We ask at which share of F replaced by Cl the effective electron mass of LiF (rock salt) reaches 0.897 mₑ, within 0.020 mₑ, and answer this with calculations using PBEsol in VASP 6.6.1. We restrict the runs to 0, 25, 50, 75 and 100 %, and no intermediate settings are computed.

We begin at 100 % and obtain 0.463 mₑ. With the first run at the edge of the range and its value too low, every remaining candidate lies on one side. The search turns to 50 % and obtains 0.534 mₑ.

Still short of the target after a step in the right direction, the search proceeds to 25 % and finds 0.689 mₑ. A further step in the same direction, to 0 %, follows and gives 0.886 mₑ. This meets the target of 0.897 mₑ within the tolerance, so no further runs are needed.

For reference, the table below gives the full sequence of runs described so far.

```
share replaced (%),electron mass (mₑ)
100,0.463
50,0.534
25,0.689
0,0.886
```